## A crystal with a chosen electronic permittivity among crystals of three elements

The question is which of 12 crystals of three elements has an electronic permittivity of 2.78, to within 0.10. We answer it with PBEsol calculations in VASP, one candidate at a time.

We collect the band gap of the candidates, taken from earlier calculations, in the following table.

| candidate | band gap (eV) |
|---|---|
| LiH2N (I-4) | 3.241 |
| TiSnO4 (I4_1md) | 1.661 |
| KMgP (P4/nmm) | 1.741 |
| Cs2PtCl4 (P4/mmm) | 2.067 |
| Sr2OsH6 (Fm-3m) | 2.331 |
| K4SnO4 (P-43m) | 2.554 |
| Al2GaN3 (P6_3mc) | 3.163 |
| V2Zn2O7 (C2/m) | 1.892 |
| Cd3PbF8 (Pm-3m) | 2.702 |
| Ca2PbO4 (Pbam) | 1.540 |
| Mg3ZnSe4 (Cm) | 2.006 |
| Mg4TeS3 (Pm-3m) | 1.763 |

In earlier results for crystals of three elements, the electronic permittivity is mostly lower where the band gap is larger. This guides which candidate we examine next.

1. The search begins with Al2GaN3, which yields 4.93.
2. Being above the target, this points to a crystal with a larger band gap, and LiH2N, at 3.241 eV, yields 2.84.

This crystal therefore matches the target of 2.78, and the search stops after two runs.